Our aim is a longitudinal speed of sound of 4.17 km/s for Mg3Sb2 (P-3m1), within 0.02 km/s. The setting to vary is the pressure, and each run is a PET-OMAD-S calculation in UPET 0.3.1. Runs can be done at 0, 1, 2 and 3 GPa, but not at any setting in between or beyond.

Our starting point is 3 GPa, which gives 4.51 km/s. The first run used the setting at one end of the range, and its value came out too high. That leaves only settings on one side, so the next run uses 2 GPa. It gives 4.29 km/s. A straight line through the last two runs reaches the target at about 1.5 GPa. The nearest available setting is 1 GPa, which gives 4.21 km/s. The last step went the right way but not far enough, so the next run is at 0 GPa, further on. It gives 4.17 km/s. That falls close enough to 4.17 km/s, and the search is done.